The biaxial strain in the (110) plane at which SnO2 (P4_2/mnm) has a maximum zone-centre phonon frequency without LO shift of 702.69 cm⁻¹ (tolerance 2.00 cm⁻¹) is determined from a series of PBE calculations with CP2K 2026.2. Calculations are available only at -1.2, 0, +1.2 and +2.4 %.

The search begins at 0 % with a result of 682.95 cm⁻¹.

Too low, and with a single point the direction is undetermined. A second run at +2.4 % yields 653.89 cm⁻¹.

A straight line through the last two runs reaches the target at about −1.6 %. The nearest available setting is −1.2 %, which gives 703.78 cm⁻¹.

This is within the tolerance of the target, and the search ends.